### Searching over biaxial strain in its plane for a target minimum direct gap in Ge2SeS (single layer)

Here we search for one setting. What biaxial strain in its plane brings the minimum direct gap of Ge2SeS (single layer) to 1.218 eV? We accept any result within 0.020 eV. The runs use GPAW with WC. We can only run the calculation at a fixed set of settings. These are -2, -1, 0, +1 and +2 %.

First try: 0 %. This gives 1.062 eV.

We are too low, and one point says nothing about the slope. Next we run at +1 %, and get 1.136 eV.

A linear estimate gives about +2.1 %. We pick +2 %, the closest available setting. The run gives 1.209 eV.

That is within the tolerance, so the search ends.